**Picking a crystal by its c-axis lattice thermal conductivity at 300 K from crystals of three elements**

Here the search runs over crystals, not settings: 9 crystals of three elements, each calculated in turn with PET-MAD-S 1.6 in UPET, until one has a c-axis lattice thermal conductivity at 300 K of 5 W/(m K) within 1 W/(m K). This table lists the known mean atomic mass of each candidate.

```
candidate,structure,mean atomic mass (u)
AlBN2,R3m,16.45
Ga2BAs3,I-4m2,62.50
MgZn4Te5,I-4m2,92.38
Al4GaN5,R-3m,24.77
KLaTe2,R-3m,108.30
RbCaSb,P4/nmm,82.44
ScIn5N6,P3m1,58.59
MgCd2S3,I-4m2,57.55
Sc3AlN4,R-3m,27.23
```

Among crystals of three elements, a higher mean atomic mass mostly goes with a lower c-axis lattice thermal conductivity at 300 K, according to earlier results. This helps us choose.

1. We start with AlBN2. Its c-axis lattice thermal conductivity at 300 K comes out as 46 W/(m K).
2. Since the value is too high, the next candidate has a higher mean atomic mass: KLaTe2 with 108.30 u, giving 1 W/(m K).
3. A linear estimate from the last two results points to a mean atomic mass near 100.14 u. The closest remaining candidate is MgZn4Te5, at 92.38 u, which gives 12 W/(m K).

Here the search finds nothing. Going by the results and by the rule that guided the search, the mean atomic mass of the wanted crystal should lie between 92.38 u and 108.30 u. No untried candidate has a mean atomic mass in that range. Of all results, the one for KLaTe2 came closest, at 1 W/(m K).